**Finding the biaxial strain in the (001) plane that gives Ti3NiSi4 (Pmc2_1) a desired strain normal to the plane**

At which biaxial strain in the (001) plane does the strain normal to the plane of Ti3NiSi4 (Pmc2_1) come to 1.19 %, within a tolerance of 0.10 %? To answer this, a series of PBE calculations was run in VASP. Calculations are available only at -1, -0.5, +0.5 and +1 %, so the answer can be given only in terms of these settings.

At -0.5 %, the initial run produces 0.60 %. The value obtained so far is too low, and since a crystal that is stretched in a plane usually gets thinner across it, the next run was placed at -1 %, which gave 1.22 %. With this value inside the tolerance, the search is complete, having taken two runs in total.